Among 10 crystals that contain aluminium, one with a longitudinal speed of sound of 4.9 km/s, within 0.2 km/s, was sought. Candidates were calculated one after another with SevenNet-l3i5, using SevenNet 0.13.0.

The following table gives the known mean atomic mass of each candidate.

```
candidate	structure	mean atomic mass (u)
AlCoCu	half-Heusler	49.82
Al3BAs2P2	Pmm2	37.94
MgAlGaO4	Imma	26.43
Al2RuBiO6	R3	46.00
Al2B2SbAs3	Cm	52.76
Y4AlGaN6	Cm	44.70
Al2Ga2InSb5	C2	91.70
AlIr7	I4/mmm	171.57
TiAl3O6	R3	22.48
BaAl2	cubic Laves	63.76
```

The search was guided by a trend seen earlier for crystals that contain aluminium: where the mean atomic mass was higher, the longitudinal speed of sound was mostly lower.

1. First, BaAl2 was taken, giving a longitudinal speed of sound of 4.1 km/s.
2. To raise the value, Y4AlGaN6 was calculated next, its mean atomic mass being 44.70 u and thus lower. The result was 5.9 km/s.
3. A linear estimate from the last two results placed the target near a mean atomic mass of 55.29 u. The closest candidate left was Al2B2SbAs3, with 52.76 u, which gave 4.8 km/s.

The search ended here, since this was the crystal that had been sought.